For ZnS (zinc blende), we vary the strain along [111] under uniaxial stress until the uniaxial stress matches 1.2 GPa within 0.2 GPa. All runs use PBEsol in VASP. The available settings are limited to -2, -1, +1 and +2 %.

The first run, at +2 %, gives 2.4 GPa. We know that more stretching needs more tensile stress. As the present value is too high, the search continues with -1 % and obtains -1.2 GPa.

A linear estimate from the last two runs places the target near +1.0 %. We run the closest available setting, +1 %, and obtain 1.2 GPa. This value is within the tolerance, which ends the search.